## Finding a crystal with a given band gap among crystals of space group R3m

To find which of 9 crystals of space group R3m reaches a band gap of 2.700 eV within 0.100 eV, candidates are calculated in turn with optB88-vdW in SIESTA. For each candidate, the formation energy has been computed before. The following table lists these values.

| candidate | formation energy (eV/atom) |
|---|---|
| Mg7Se3S4 | -1.562 |
| Al2SeS | -1.037 |
| TaSi4Ge2C3 | 0.110 |
| LiAlO2 | -3.001 |
| ZnCdSeS | -0.724 |
| SiPbC2 | 0.821 |
| B7Sb3P4 | 0.046 |
| In7Sb3P4 | -0.118 |
| GeSb2S4 | -0.416 |

In earlier results for crystals of space group R3m, candidates with a higher formation energy have mostly had a smaller band gap. This is used here to narrow the choice.

The first candidate is In7Sb3P4, and its band gap comes out as 0.000 eV.

As the result falls short of the target, we turn to a crystal with a lower formation energy, namely Mg7Se3S4 (-1.562 eV/atom), which yields 2.768 eV.

Its result matches the target of 2.700 eV within the tolerance, so the search stops after two runs with this crystal.